We have 8 crystals of space group R-3m that contain nitrogen and want one with a maximum zone-centre phonon frequency without LO shift of 336 cm⁻¹, give or take 10 cm⁻¹. Each candidate gets its own PBEsol calculation in Quantum ESPRESSO. Earlier work has calculated the volume per atom for all candidates. The table lists them.

| candidate | volume per atom (Å³) |
|---|---|
| Ba2NCl | 26.957 |
| Ca2NCl | 18.452 |
| NaTaN2 | 11.816 |
| Sr2NCl | 22.335 |
| Ba2IN | 30.699 |
| Li9P2N | 16.270 |
| Ca2N | 23.195 |
| ZnGeN2 | 9.483 |

Among crystals of space group R-3m that contain nitrogen, a larger volume per atom mostly goes with a lower maximum zone-centre phonon frequency without LO shift, according to earlier results. The search uses this to pick its next candidate.

The search starts with Ba2NCl. Its maximum zone-centre phonon frequency without LO shift is 361 cm⁻¹. To bring the value down, we try Ba2IN, with a volume per atom of 30.699 Å³, which is larger. It returns 333 cm⁻¹. This is the crystal the search is after, found after two runs.